The aim is to find the biaxial strain in the (100) plane at which the volume per atom of Si2N2O (Cmc2_1) reaches 12.4 Å³, within 0.1 Å³. This is determined by a series of PBEsol calculations in VASP 6.6.1. Within this study, a crystal can be evaluated at -1, 0, +1 and +2 % only.

A first calculation is made at +1 % and returns 12.2 Å³. So far the value is too low. It is known that stretching a crystal usually gives it more volume. The search therefore moves to +2 %, and the result is 12.4 Å³. This agrees with the target of 12.4 Å³ within the tolerance, and the search ends after two runs.